The aim was to identify which of 11 chlorine-doped crystals had a substitution energy of 2.3 eV within 0.2 eV. Candidates were calculated one after the other with PBE in Quantum ESPRESSO 7.5.

For each candidate, the change in volume per atom had been obtained in earlier calculations. These values are shown below.

| candidate | crystal structure | defect | change in volume (%) |
|---|---|---|---|
| Ca3PbF8 | Cmmm | Cl-doped, cell of 24 atoms | 6.77 |
| PbS | rock salt | Cl-doped, cell of 32 atoms | 0.85 |
| TaNb2CN2 | P3m1 | Cl-doped, cell of 24 atoms | 2.96 |
| Ba3HfTi2O9 | Pmm2 | Cl-doped, cell of 30 atoms | 6.82 |
| Nb2WCN2 | P3m1 | Cl-doped, cell of 24 atoms | 3.11 |
| Pb2SeS | R-3m | Cl-doped, cell of 28 atoms | 1.27 |
| MgCdTe2 | P3m1 | Cl-doped, cell of 36 atoms | 0.63 |
| TiN | rock salt | Cl-doped, cell of 32 atoms | 4.21 |
| MgZnO2 | P-6m2 | Cl-doped, cell of 32 atoms | 5.67 |
| Mo4BP2C | P-3m1 | Cl-doped, cell of 32 atoms | 1.48 |
| La2O3 | P-3m1 | Cl-doped, cell of 30 atoms | 3.94 |

The selection relied on a trend observed earlier for chlorine-doped crystals: where the change in volume per atom was larger, the substitution energy was mostly higher as well. For Cl-doped PbS, calculated first, the substitution energy came out as -0.2 eV. The value lay below the target, and the search moved to a larger change in volume per atom. The candidate Cl-doped La2O3, with a change in volume per atom of 3.94 %, gave 4.6 eV. A linear estimate from the last two results indicated a change in volume per atom of about 2.46 %. The nearest remaining candidate, Cl-doped TaNb2CN2 (2.96 %), yielded 1.1 eV. The last two results, joined by a straight line, pointed to a change in volume per atom of about 3.30 %. Among those left, Cl-doped Nb2WCN2 was closest at 3.11 %, and it gave 4.1 eV. The interval from 2.96 % to 3.11 % in change in volume per atom was indicated by the results and the search rule as the location of the wanted crystal. No untried candidate lay within it, so the search was closed. The closest computed value was that of Cl-doped TaNb2CN2, 1.1 eV.